We ask what share of Ni replaced by Ru brings the density of NiSi2 (fluorite) to 5.51 g/cm³, allowing a deviation of 0.05 g/cm³. The answer is sought through calculations with PBE in CP2K 2026.2. Runs are possible at no settings other than 0, 50, 75 and 100 %, so the question can be answered only to within the spacing of this set.

Starting at 50 %, one obtains 5.27 g/cm³.

The value is below the target, and a single run leaves open which way to go. A further run is therefore made at 75 %, with the result 5.49 g/cm³.

With this value inside the tolerance, the search comes to an end.